# Search among crystals of space group Pmm2 for a set density of states near the Fermi level

The aim is to find, among 11 crystals of space group Pmm2, one with a density of states near the Fermi level of 0.808 states/eV per atom to within 0.020 states/eV per atom. Each candidate is calculated in turn with PBE in Quantum ESPRESSO 7.5. Known values of the mean nearest-neighbour distance, from earlier calculations, are as follows:

```
candidate  mean nearest-neighbour distance (Å)
VMo3P4                                    2.43
PtIrSi2                                   2.43
HfTi2NbN4                                 2.15
FeNi2Rh                                   2.53
TaWN2                                     2.22
WMoSiN                                    2.28
AlGaSbN                                   2.16
In3Au3Sb2                                 2.80
TiCu2W                                    2.67
In2B2AsN3                                 1.86
TaNbPtRu5                                 2.74
```

Among crystals of space group Pmm2, a larger mean nearest-neighbour distance has mostly gone with a higher density of states near the Fermi level in earlier results, and the search uses this as a guide.

The first candidate is HfTi2NbN4, and its density of states near the Fermi level comes out as 0.400 states/eV per atom.

The value is short of the target, so we pick TiCu2W, whose mean nearest-neighbour distance is larger at 2.67 Å. The calculation gives 0.806 states/eV per atom.

The result is close enough to 0.808 states/eV per atom, and this crystal completes the search.